Calculations with PBE+D3(BJ) in CP2K 2026.2 search 9 crystals of space group R3m that contain selenium for a minimum direct gap of 0.660 eV, within 0.030 eV. One candidate is calculated at a time. The table lists the candidates with their volume per atom. The values come from earlier calculations.

| candidate | volume per atom (Å³) |
|---|---|
| Mg2SeS | 24.6 |
| Cd2TeSe | 32.0 |
| In4Se3S | 28.7 |
| HgPbTeSe | 38.2 |
| InSe | 29.6 |
| LiAlSe2 | 22.4 |
| Sb2TeSeS | 27.0 |
| MgZn3Cd3Se7 | 25.7 |
| SbAsTe2Se | 27.6 |

Among crystals of space group R3m that contain selenium, a larger volume per atom mostly goes with a smaller minimum direct gap, according to earlier results. The search made use of this.

The first candidate is In4Se3S. Its minimum direct gap is 0.168 eV. This lies below the target. A smaller volume per atom is needed. MgZn3Cd3Se7 has 25.7 Å³ and gives 0.811 eV. The last two results define a straight line. It reaches the target near a volume per atom of 26.4 Å³. Sb2TeSeS, with 27.0 Å³, is closest. It yields 0.474 eV. Of the values computed in three runs, the one for MgZn3Cd3Se7 (0.811 eV) came closest. By those results and the search rule, the wanted crystal should have a volume per atom between 25.7 Å³ and 27.0 Å³. No untried candidate falls there, so the search ends without a result.